The biaxial strain in the (010) plane at which CuPd5As2P2 (Fmm2) attains a prescribed mean nearest-neighbour distance

This section seeks the biaxial strain in the (010) plane for which CuPd5As2P2 (Fmm2) attains a mean nearest-neighbour distance of 2.363 Å, allowing a deviation of 0.002 Å. The mean nearest-neighbour distance is calculated with PBEsol using VASP. Runs were possible at -2.4, -1.2, 0, +1.2 and +2.4 % only, and the discussion below is confined to these settings.

The first calculation, at 0 %, gives 2.370 Å. At −1.2 %, the calculation gives 2.358 Å. This setting was selected because the preceding value was too high and because stretching a crystal usually moves its atoms apart. A linear interpolation between the results for −1.2 % and 0 % suggests that the target of 2.363 Å would be reached at approximately −0.7 %. These two settings are neighbours, however, and neither yields a result within the tolerance, so the search ends without a match. The closer of them is −1.2 %, with 2.358 Å.